Effect of biaxial strain in the (0001) plane on the volume per atom of MgSiAsP (R3m)

The biaxial strain in the (0001) plane is varied until the calculated volume per atom of MgSiAsP (R3m) comes within 0.09 Å³ of 21.22 Å³. All runs use PBEsol in VASP 6.6.1. The admissible settings for a run are limited to -3, -1.5, 0, +1.5 and +3 %.

The first run, at +1.5 %, gives 22.66 Å³. At this stage the result was too high. It is known that stretching a crystal usually gives it more volume. Accordingly, the search moved to 0 %, where the calculated value was 22.19 Å³. The straight line through the two most recent points crosses the target at about -3.1 %. A run at -3 %, the nearest available setting, gives 21.25 Å³. This result lies within the tolerance, and the search ended.